## Tuning the share of Hf replaced by Zr to reach a chosen formation energy for Hf3Se5S (Cm)

The exercise asked at which share of Hf replaced by Zr the formation energy of Hf3Se5S (Cm) reached −1.388 eV/atom, within 0.001 eV/atom. Calculations with PBE+D3(BJ) in the unnamed code were used to answer it. The available settings were 0, 33.3, 66.7 and 100 %, and no calculations were made between or beyond them.

We began at 33.3 % and obtained −1.392 eV/atom. The value was too low. Since one run could not tell us the direction, we tried 0 % next and obtained −1.388 eV/atom. This met the target: at 0 % the result was −1.388 eV/atom.